Transverse speed of sound across crystals that contain silicon

The question is which of 13 crystals that contain silicon has a transverse speed of sound of 2.99 km/s, within 0.10 km/s. I calculated the transverse speed of sound for one candidate at a time, with SevenNet-l3i5 in SevenNet.

The candidates and their known mean atomic mass:

| candidate | mean atomic mass (u) |
|---|---|
| WSi3O8 (Immm) | 33 |
| Ta3Si5Ge (C2) | 84 |
| SiC3O8 (C2) | 16 |
| Zr4PdPt3Si4 (Pm) | 97 |
| Fe6SiSn (R-3m) | 60 |
| Hf4SiGeN8 (C2/m) | 66 |
| Si7PbC8 (P3m1) | 31 |
| Mg2TiSiO6 (Cm) | 22 |
| HfZn2SiO6 (R3) | 43 |
| MoSi2C3 (Imm2) | 31 |
| NiPtSi (P6_3/mmc) | 94 |
| Pt4Si5Ge3 (P-43m) | 95 |
| FeCo6RuSi8 (R3) | 46 |

The choice was guided by earlier results for crystals that contain silicon. In those, a higher mean atomic mass mostly came with a lower transverse speed of sound. Si7PbC8 came first. Its transverse speed of sound is 4.83 km/s. That is too high. So the next candidate has a higher mean atomic mass: Ta3Si5Ge, at 84 u. It gives 2.96 km/s. That matches the target of 2.99 km/s. The search ends with this crystal, after two runs.